# Minimum direct gap among crystals that contain germanium

We seek, among 11 crystals that contain germanium, a crystal whose minimum direct gap is 1.78 eV to within 0.10 eV. Each candidate is calculated in turn using PBE+D3 in CP2K 2026.2.

The table lists the mean nearest-neighbour distance of every candidate, taken from earlier calculations.

| candidate | structure | mean nearest-neighbour distance (Å) |
|---|---|---|
| CsGeI3 | cubic perovskite | 3.257 |
| GeSn3O8 | P2/m | 2.016 |
| SiGe | R-3m | 2.387 |
| Ge2N2O | Imm2 | 1.805 |
| MgIn2GeO6 | R3 | 1.996 |
| ZnGeN2 | Pna2_1 | 1.919 |
| Si3GeO8 | C2 | 1.642 |
| GeO2 | Fddd | 1.744 |
| GeSn3Se8 | P2/m | 2.685 |
| MgGeO3 | Pnma | 1.952 |
| GeSn3S8 | P2/m | 2.533 |

For crystals that contain germanium, earlier results indicate that the minimum direct gap is mostly smaller where the mean nearest-neighbour distance is larger. The choice of candidates follows this trend.

We begin with SiGe and obtain 0.89 eV. The result is below target, so a smaller mean nearest-neighbour distance is called for. GeSn3O8 has 2.016 Å and comes out at 1.67 eV. A straight line through the last two results puts the target at a mean nearest-neighbour distance of about 1.964 Å. Of the remaining candidates, MgGeO3 comes nearest (1.952 Å). It gives 2.54 eV. This result is too high. A crystal with a larger mean nearest-neighbour distance is tried next. That is MgIn2GeO6, with a mean nearest-neighbour distance of 1.996 Å. It gives 1.79 eV. The search therefore ends with this crystal.